**A target effective hole mass among crystals of three elements**

Goal: among 12 crystals of three elements, find one whose effective hole mass is 2.78 mₑ within 0.06 mₑ. Method: LDA calculations in GPAW 26.7.0, one candidate after another. The structures used here are not relaxed with the same method. They were relaxed earlier with PBEsol. Before choosing, we collect what is already known. Earlier calculations provide the band gap for each candidate:

\begin{tabular}{lr}
\hline
candidate & band gap (eV) \\
\hline
ScAgO2 (P6\_3/mmc) & 2.229 \\
LiGaO2 (I4\_1/amd) & 3.273 \\
LiAlO2 (I4\_1/amd) & 5.999 \\
LiInO2 (I4\_1/amd) & 1.895 \\
TiSnO3 (P4mm) & 0.889 \\
NaReO4 (I4\_1/amd) & 3.907 \\
Bi4Te3S3 (Cm) & 0.517 \\
Na2PtH4 (I4/mmm) & 1.921 \\
LiNbO3 (R3c) & 3.444 \\
Mg3CdTe4 (Cm) & 1.650 \\
MgCN2 (R-3m) & 3.596 \\
Be3CdTe4 (Cm) & 1.639 \\
\hline
\end{tabular}

For crystals of three elements, earlier results give a useful rule: when the band gap is larger, the effective hole mass is mostly larger too. The choice below follows this rule.

We start with Na2PtH4, which gives 1.88 mₑ.

This is too low, so the next candidate should have a larger band gap. We take NaReO4, whose band gap is 3.907 eV. It gives 2.78 mₑ.

This matches the target of 2.78 mₑ within the tolerance, so this crystal is the one we are looking for.